## The pressure at which ZnCu2PbSe4 (I-4) reaches a given density of states near the Fermi level

The question here is what pressure brings the density of states near the Fermi level of ZnCu2PbSe4 (I-4) to 0.280 states/eV per atom, within 0.005 states/eV per atom. Runs with r2SCAN-L in VASP 6.6.1 are used to find it. The crystal structures had been relaxed with r2SCAN before these calculations were made. Calculations exist at 0, 2, 4 and 6 GPa. Settings in between were not run.

The first setting tried is 4 GPa, and the result is 0.246 states/eV per atom. The result lies below the target. To learn which way to go, a second run is made at 0 GPa, giving 0.317 states/eV per atom.

Following a straight line through the two most recent runs, the target would be met at roughly 2.1 GPa. At 2 GPa, the nearest setting, the result is 0.277 states/eV per atom. The result is within the tolerance, so the search stops here.